The question was at which biaxial strain in the (001) plane the volume per atom of BiS2 (C2/m) reached 24.884 Å³, within 0.060 Å³. I answered it with calculations using PBE+D3 in CP2K. I was limited to runs at -2, -1, 0, +1 and +2 %, so no intermediate settings were tried.

I started at 0 %, which gave 24.559 Å³. Since stretching a crystal usually gives it more volume and the current value was too low, the next run went to +2 %. That run gave 25.248 Å³.

From a linear estimate based on the last two runs, the target lay at about +0.9 %. I used +1 %, the nearest setting available, and got 24.895 Å³. With that run inside the tolerance, the search was complete after three runs.

The runs described above, in the order they were made, were as follows:

```
strain (%)  volume per atom (Å³)
0                         24.559
2                         25.248
1                         24.895
```